In this example, the share of Zn replaced by Mg is sought at which the density of Zn3CdSe4 (P-43m) reaches 4.07 g/cm³, within 0.09 g/cm³. The question is answered by calculations with WC in SIESTA. Calculations can be run only at the following settings: 0, 33.3, 66.7 and 100 %.

At 100 %, the first run gives 3.82 g/cm³. The first run was made at an end of the range, and the value obtained was too low. Only the settings on one side therefore remain, so 33.3 % is tried next. It gives 4.78 g/cm³. The target is enclosed by the results at 33.3 % and 100 %. For this reason 66.7 %, between them, is tried next. It gives 4.28 g/cm³. Settings 66.7 % and 100 % are neighbours, and their results enclose the target, 4.07 g/cm³. Neither of them is close enough, so the search ends without a match. The best result, 4.28 g/cm³, is given by 66.7 %. By linear interpolation, the target would be reached at about 82 %.